At what share of Zr replaced by Ta does the lattice parameter a of Zr3HfO8 (I-42m) reach 5.060 Å, within 0.002 Å? This is determined by calculations with PBEsol in VASP. Only the settings 0, 33.3, 66.7 and 100 % are available for runs.

The initial run at 100 % gives a value of 4.977 Å. The first value, obtained at the extreme setting, falls short of the target. Only one side is left open, and the next run, with 66.7 %, gives 5.042 Å. The last step went the right way but not far enough, so the next run is at 33.3 %. It gives 5.055 Å. Moving in the same direction, the next run is made at 0 %, since the last step fell short. The result is 5.060 Å. This value meets the tolerance, and no further runs are needed.

The table below records each run in the order performed.

| share replaced (%) | a (Å) |
|---|---|
| 100 | 4.977 |
| 66.7 | 5.042 |
| 33.3 | 5.055 |
| 0 | 5.060 |